# Search among crystals that contain sulfur for a target volume per atom

The volume per atom is calculated with HSE06 in VASP for one candidate at a time, until one of 10 crystals that contain sulfur gives 25.47 Å³ within 0.20 Å³. The candidates are listed with their known mean atomic mass.

```
candidate,structure,mean atomic mass (u)
NaAlHg2S4,I-42m,72.42
Ge2Bi2S5,Cm,80.39
AlGaAg2S4,I-42m,55.09
Cu2HgSnSeS3,Cm,77.69
GaAgHg2Se2S2,Fmm2,100.10
MgGe2SeS2,I4/mmm,52.11
Cu2HgSiS4,I-42m,60.50
Ba2HfSe2S2,I4/mmm,96.46
Ba4SO3,Cmce,78.67
LiInS2,R-3m,46.47
```

Earlier results for crystals that contain sulfur show that those with a higher mean atomic mass mostly have a larger volume per atom. This is used to guide the choice of candidates. First, Cu2HgSiS4 is calculated. Its volume per atom is 19.51 Å³. Too low. A higher mean atomic mass is chosen next, that of Ba2HfSe2S2 (96.46 u), which yields 28.59 Å³. The linear estimate based on the last two results is a mean atomic mass of 84.10 u. Ge2Bi2S5, with 80.39 u, is the closest candidate left, and 25.48 Å³ is obtained. The search among the crystals ends here, since this one fulfils the condition.